Which of the crystals that contain hafnium has the wanted band gap

The target is a band gap of 4.05 eV, within 0.20 eV. There are 8 crystals that contain hafnium to choose from. Candidates are calculated one by one, using r2SCAN in GPAW 26.7.0. For each candidate, the formation energy has already been calculated. The values are collected below.

```json
[
  {"candidate": "Hf2Si3Ge", "structure": "C2", "formation energy (eV/atom)": -0.457},
  {"candidate": "CaHfN2", "structure": "I4_1/amd", "formation energy (eV/atom)": -1.687},
  {"candidate": "Sr2HfNbO6", "structure": "P4/mmm", "formation energy (eV/atom)": -3.333},
  {"candidate": "ZrHfSiSnO8", "structure": "I-4m2", "formation energy (eV/atom)": -2.951},
  {"candidate": "ZrHfGe2O6", "structure": "Pmm2", "formation energy (eV/atom)": -2.412},
  {"candidate": "Hf3TiAl2C2", "structure": "P3m1", "formation energy (eV/atom)": -0.778},
  {"candidate": "Sr3ZrHf2O9", "structure": "P4/mmm", "formation energy (eV/atom)": -3.593},
  {"candidate": "Zr2HfN2", "structure": "P2/m", "formation energy (eV/atom)": -1.617}
]
```

Among crystals that contain hafnium, a higher formation energy mostly goes with a smaller band gap. Earlier results show this. We use it to pick the next candidate. The first calculation is for CaHfN2. It gives a band gap of 0.55 eV. Too low. The next candidate needs a lower formation energy. That is Sr3ZrHf2O9, at -3.593 eV/atom. Its result is 4.09 eV. The search ends here. This crystal is the one sought.